Of 12 crystals that contain sulfur, we looked for one with a formation energy of -0.8947 eV/atom to within 0.0600 eV/atom, calculating the formation energy with rev-vdW-DF2 in CP2K 2026.2 for one candidate at a time.

The mean atomic mass was already known for each candidate and is listed below.

```
candidate             mean atomic mass (u)
ZrMoSn2Se4S4 (P3m1)                     72
ReWS4 (P-3m1)                           83
CaYAsS (P4/mmm)                         59
HfSeS (P3m1)                            97
ZrHf3S8 (P2/m)                          74
Tl2SnAs2S6 (P-3)                        79
ZrSnSe2S2 (Pm)                          72
InAuTeS (I2_12_12_1)                   118
MoS2 (R3m)                              53
SrSnS3 (R3m)                            61
Sn4Te2SeS (Pm)                         105
PtWS4 (P2/m)                            85
```

Among crystals that contain sulfur, earlier results had shown that the formation energy was mostly higher where the mean atomic mass was higher. We used this to pick candidates.

First, MoS2 was calculated and gave -1.0602 eV/atom.

Since the result was too low, we chose CaYAsS, with a higher mean atomic mass of 59 u. It gave -1.9443 eV/atom.

The step to CaYAsS led away from the target, against expectation, so the mean atomic mass did not tell the whole story. The search continued. To bring the value up, we picked PtWS4, with a higher mean atomic mass of 85 u, and obtained -0.5196 eV/atom.

Following a straight line through the last two points to a mean atomic mass of about 78 u, we chose Tl2SnAs2S6 (79 u). The result was -0.4120 eV/atom.

Tl2SnAs2S6 did not follow the rule of thumb, and its result moved away from the target. The mean atomic mass was clearly not all that mattered, and we kept going. Since the result was too high, we chose SrSnS3, with a lower mean atomic mass of 61 u. It gave -0.9359 eV/atom.

With this result the crystal was identified, and the search was complete.